This section reports on a search for the pressure at which Cd4CuAs3 (P-6m2) attains a mean nearest-neighbour distance of 2.7228 Å, with a tolerance of 0.0007 Å. All runs use PBEsol in VASP. Runs are possible at 0, 0.5, 1, 1.5 and 2 GPa and at no other settings.

The initial run was made at 0 GPa and produced 2.7316 Å. The value obtained so far is too high. Since pressure usually brings the atoms closer together, the next run was made at 1 GPa, which gives 2.7248 Å.

A linear estimate from the last two results places the target at about 1.29 GPa. The run was made at 1.5 GPa, the closest setting available, and yielded 2.7211 Å. No setting meets the tolerance. The neighbouring settings 1 GPa and 1.5 GPa give results on either side of the target of 2.7228 Å, but neither lies close enough to it. The closer of the two is 1.5 GPa, at 2.7211 Å. Linear interpolation between the two results places the target at approximately 1.27 GPa.

The following table records each of these runs in the sequence in which it was performed.

| pressure (GPa) | mean nearest-neighbour distance (Å) |
|---|---|
| 0 | 2.7316 |
| 1 | 2.7248 |
| 1.5 | 2.7211 |